**The minimum direct gap of AlN (wurtzite) as a function of pressure**

For AlN (wurtzite), we need the pressure at which its minimum direct gap comes to 4.87 eV within 0.03 eV. We find it with PBE runs in Elk 10.4.9. Before these calculations, the crystal structures were relaxed with PBEsol. Only the settings 0, 5, 10 and 20 GPa are available for runs.

Starting at 10 GPa, the calculation yields 4.56 eV.

Since the result falls short and a single run cannot show the direction, we probe 0 GPa. The result is 4.19 eV.

Drawing a straight line through the last two points puts the target near 18.4 GPa. We run the closest available setting, 20 GPa, and get 4.89 eV.

That is close enough to the target of 4.87 eV, and the search stops here.